# Screening crystals of space group P31m that contain arsenic for a target lattice parameter c

Which of 9 crystals of space group P31m that contain arsenic has a lattice parameter c of 6.55 Å, within 0.03 Å? We calculate the lattice parameter c for one candidate at a time with LDA in CP2K. The mean atomic mass is already known for each candidate:

\begin{tabular}{lr}
\hline
candidate & mean atomic mass (u) \\
\hline
Al6As2PN3 & 32.06 \\
Al2Ga3InAs3N3 & 53.73 \\
Al6As3PN2 & 37.14 \\
Al3Ga3Sb2As3P & 65.78 \\
In6As5N & 89.79 \\
AlGa5As6 & 68.76 \\
Al6As3P2N & 38.55 \\
Al6AsP2N3 & 28.40 \\
ScAl2Ga3As6 & 63.14 \\
\hline
\end{tabular}

For crystals of space group P31m that contain arsenic, earlier results link the two properties. Those with a higher mean atomic mass mostly have a larger lattice parameter c. The next candidate is chosen on this basis.

The first candidate is In6As5N. Its lattice parameter c comes out as 6.78 Å.

Too high. We pick a candidate with a lower mean atomic mass, AlGa5As6 (68.76 u). The result is 6.53 Å.

This is the crystal the search looked for.